# Which of the crystals of space group P-42m meets a target Young's modulus

Among 8 crystals of space group P-42m, which one reaches a Young's modulus of 177.7 GPa, within 5.0 GPa? Calculations with LDA in CP2K go through them one at a time.

From previous calculations, the volume per atom of every candidate is known. The table lists them.

\begin{tabular}{lr}
\hline
candidate & volume per atom (Å³) \\
\hline
Ga4SbAsP2 & 22.2 \\
Al2HgTe4 & 31.0 \\
AlGaIn2N4 & 12.8 \\
Si5Ge2C & 17.2 \\
ZnAl2Te4 & 29.1 \\
In4SbAsP2 & 27.7 \\
Al4Bi2SbAs & 27.9 \\
CaCdHg6S8 & 25.3 \\
\hline
\end{tabular}

Among crystals of space group P-42m, a larger volume per atom has mostly gone with a lower Young's modulus in earlier results. That is used here to pick candidates. For the first candidate, AlGaIn2N4, the calculated Young's modulus is 206.3 GPa. Above target. Next is Si5Ge2C, chosen for its larger volume per atom (17.2 Å³), and it gives 178.7 GPa. This is the crystal we were looking for, found after two runs.